**Locating a crystal with a chosen band gap among crystals of space group Pmn2_1**

This protocol describes a search through 11 crystals of space group Pmn2_1 for a band gap of 4.36 eV, within 0.10 eV. The candidates are calculated one by one with GPAW at the HSE06@PBE level. Structural relaxation was done beforehand, with LDA. Each candidate is listed below with its mean atomic mass, which is known in advance.

| candidate | mean atomic mass (u) |
|---|---|
| IrAsS | 99.73 |
| Al2SbAs | 62.66 |
| TaNbO5 | 50.55 |
| GaInP2 | 61.62 |
| GaAlN2 | 31.18 |
| InHO2 | 36.96 |
| AlGaInAs3 | 72.72 |
| Al2AsP | 39.96 |
| NbIrS | 105.73 |
| Cd2SeS | 83.96 |
| IrPS | 85.08 |

Previous results for crystals of space group Pmn2_1 suggest a rule we can use here: a higher mean atomic mass mostly comes with a smaller band gap. We pick candidates accordingly.

For AlGaInAs3, the first candidate, the band gap is 1.45 eV. We are below the target and go to a lower mean atomic mass: the calculation for GaAlN2, with a mean atomic mass of 31.18 u, yields 4.35 eV. This crystal is therefore the one we were looking for, and the search ends after two runs.